### Picking a candidate from crystals of space group Cm with a given minimum direct gap

To find which of 10 crystals of space group Cm has a minimum direct gap of 1.276 eV within 0.080 eV, I calculated the minimum direct gap for one candidate at a time with RPBE in GPAW. Before these calculations, the structures had been relaxed with a different method, PBEsol. Here are the candidates with their mean atomic mass, which is known beforehand.

| candidate | mean atomic mass (u) |
|---|---|
| Mg3Pb3Se2S4 | 81.7 |
| In2GeSnO7 | 48.5 |
| AlGaIn2S6 | 51.9 |
| AlGaIn2Se6 | 80.0 |
| Al3Ga5As4P4 | 53.3 |
| AlGa3O6 | 33.2 |
| Ta3VO10 | 53.8 |
| AlBN2 | 16.5 |
| Na3AgH4O4 | 20.4 |
| AlGaIn2O6 | 42.2 |

A rule of thumb from earlier work on crystals of space group Cm: where the mean atomic mass is higher, the minimum direct gap is mostly smaller. This guides the choice here.

I started with AlGa3O6, which gives 2.891 eV.

That is too high, so the next candidate should have a higher mean atomic mass: Mg3Pb3Se2S4, with 81.7 u. It gives 1.308 eV.

So this crystal is the one, found after two runs.